# Locating the thickness of a film with (100) faces at which AlInP2 (P-4m2) attains a given band gap

The task is to find the thickness of a film with (100) faces that brings the band gap of AlInP2 (P-4m2) to 1.375 eV within 0.030 eV. To this end, calculations were performed with r2SCAN in VASP. The runs are restricted to 6, 10, 14 and 18 Å, and no other settings are available.

The initial run was made at 6 Å and produced 0.745 eV. The starting setting was the most extreme one available. Its value fell short of the target. Settings on the far side do not exist, so the search moved the other way. With 14 Å, the value is 1.293 eV. The direction of the last step was correct, but its size was not sufficient. Proceeding further to 18 Å gave 1.384 eV. The search is therefore complete, having required three runs in total.

The runs described above are listed below in the order in which they were carried out.

```
thickness (Å)  band gap (eV)
6                      0.745
14                     1.293
18                     1.384
```